The aim was a density of 10.229 g/cm³ for Hf2SnO6 (P-3m1), within 0.020 g/cm³, by varying the pressure. Calculations used PBEsol in VASP. Only 0, 2.5, 5, 7.5 and 10 GPa are available as settings for the runs.

We started at 0 GPa. This gives 9.854 g/cm³. It is known that pressure raises the density. The result so far was too low, so the next setting was 5 GPa. This gave 10.048 g/cm³. The linear estimate is 9.7 GPa. The nearest setting we can use is 10 GPa. It gives 10.229 g/cm³. The result is close enough to 10.229 g/cm³, so no further runs were needed.